# What biaxial strain in the (001) plane gives Hf2Au (I4/mmm) the wanted basal-plane Drude plasma energy

Target for Hf2Au (I4/mmm): a basal-plane Drude plasma energy of 3.790 eV, within 0.008 eV. I vary the biaxial strain in the (001) plane and calculate each setting with PBEsol in the unnamed code. The settings available to me are 0, +0.8, +1.6 and +2.4 %, and no others.

I start at 0 %, which gives 3.844 eV. My first run was at one end of the range of settings, and its value came out too high. That leaves only settings on one side, so I ran +0.8 % next. It gives 3.793 eV. The result matches the target of 3.790 eV closely enough, so I end the search.